Calculations with r2SCAN+rVV10, performed in VASP 6.6.1, are used to determine the pressure at which ZnSnO2 (P4mm) attains a volume per atom of 14.736 Å³, to within 0.100 Å³. The set of settings at which calculations were possible is limited to 0, 1.5, 3, 4.5 and 6 GPa.

The search begins at 0 GPa, where the value obtained is 16.683 Å³.

The value obtained so far is too high. Since pressure lowers the volume per atom, the next run uses 3 GPa, which gives 15.153 Å³.

On a linear estimate from the last two points, the target should be reached at roughly 3.8 GPa. At 4.5 GPa, the nearest setting available, the calculation gives 14.688 Å³.

This lies within the tolerance around the target of 14.736 Å³, and the search ends after three runs.